The question here is which of the 10 crystals that contain sulfur comes to a minimum direct gap of 0.7 eV, to within 0.1 eV. Calculations are done one candidate at a time, with PBEsol in the unnamed plane-wave code. The candidates and their formation energies, as obtained in earlier calculations, are as follows:

| candidate | structure | formation energy (eV/atom) |
|---|---|---|
| KNa2SbS4 | I-42m | −0.8259 |
| InAg2BS4 | I-4 | −0.3675 |
| Mg3HgTeS3 | Cm | −0.9894 |
| MgBe3SeS3 | R3m | −0.9988 |
| Cd2Pb2TeS3 | R3m | −0.3735 |
| CdPb5S6 | C2/m | −0.5506 |
| Al2GaInS6 | Cm | −0.8045 |
| Mg2GaAgS4 | I-42m | −0.9799 |
| Pb4Te2SeS | P2/m | −0.4483 |
| PtS | P4_2/mmc | −0.4729 |

Earlier results for crystals that contain sulfur show that those with a higher formation energy mostly have a smaller minimum direct gap, and this guided the choice of candidates.

1. The search begins with Al2GaInS6, whose minimum direct gap comes out at 1.1 eV.
2. As the result exceeds the target, the next candidate has a higher formation energy. CdPb5S6 (−0.5506 eV/atom) yields 0.7 eV.

This crystal meets the target within the tolerance, and the search finished after two runs.